Looking through crystals that contain tellurium to match a required minimum direct gap

This search looked for a crystal among 11 crystals that contain tellurium with a minimum direct gap of 0.173 eV, within 0.040 eV. The minimum direct gap was computed one candidate at a time, with rev-vdW-DF2 in Quantum ESPRESSO 7.5.

For each candidate, the volume per atom was known from earlier calculations. The values were as follows.

```
candidate     structure  volume per atom (Å³)
BeTe              P-3m1                  23.4
W2TeSe3            P3m1                  21.8
Bi3SbTe6            R3m                  34.2
MoTeSe               Pm                  23.2
Mo4Te7S              Pm                  24.7
Bi2Te2S            R-3m                  31.6
Ge2Sb4Te7Se          Cm                  30.5
Pb4Bi4Te5Se5         Pm                  31.8
WMo3Te2Se6         P3m1                  21.8
ScGe2BiTe5         P3m1                  29.7
Ga4TeSe3           P3m1                  26.3
```

Among crystals that contain tellurium, a larger volume per atom had mostly come with a smaller minimum direct gap in earlier results, so this trend was followed when picking candidates.

The first candidate was MoTeSe, with a calculated minimum direct gap of 0.798 eV. Because the result was too high, the search turned to a larger volume per atom. Ga4TeSe3, with a volume per atom of 26.3 Å³, gave 0.346 eV. Since the result was above the target, I moved to a larger volume per atom and took ScGe2BiTe5 (29.7 Å³). This gave 0.640 eV. For ScGe2BiTe5, the result went the wrong way, against the rule of thumb. The volume per atom was therefore not the whole story, and the search continued. To bring the value down, a candidate with a larger volume per atom was needed. The choice was Pb4Bi4Te5Se5, at 31.8 Å³, and its result was 0.513 eV. The value was too high. The next candidate therefore had a larger volume per atom: Bi3SbTe6, with 34.2 Å³, which gave 0.187 eV. This identified the crystal that had been sought, so no more candidates were checked.